I want to know at which biaxial strain in the (001) plane the volume per atom of In2Pt (antifluorite) reaches 21.64 Å³, within 0.03 Å³. I answer this with r2SCAN calculations in VASP. The available runs cover -2, -1, 0, +1 and +2 % and nothing in between.

At 0 % the result is 21.96 Å³. With the value too high, I used what is known from physics: stretching a crystal usually gives it more volume. That pointed me to -1 %, and the run gave 21.80 Å³.

A straight line through the last two runs reaches the target at about -2.0 %. The nearest setting available is -2 %, which gives 21.63 Å³. This lies close enough to the target of 21.64 Å³, and I stopped after three runs.